## Finding the pressure that gives Cr2HF (P-4m2) the wanted net spin moment per atom

To find the pressure for which the net spin moment per atom of Cr2HF (P-4m2) equals 1.017 μB within 0.010 μB, we run a series of PBE calculations in VASP 6.6.1. The calculations are limited to a fixed set of settings, namely 0, 1.5, 3 and 6 GPa.

The search begins at 6 GPa, with a result of 0.990 μB. With the first run already at an end of the range and its value too low, there was just one direction left to go. Moving that way to 1.5 GPa gave 1.326 μB. The target lies between the results at 1.5 GPa and 6 GPa, so we try 3 GPa, which lies between them. It gives 1.020 μB. The result falls within the tolerance, which completes the search in three runs. Between the runs, an interpolation suggests that 1.017 μB is reached exactly at about 3.30 GPa.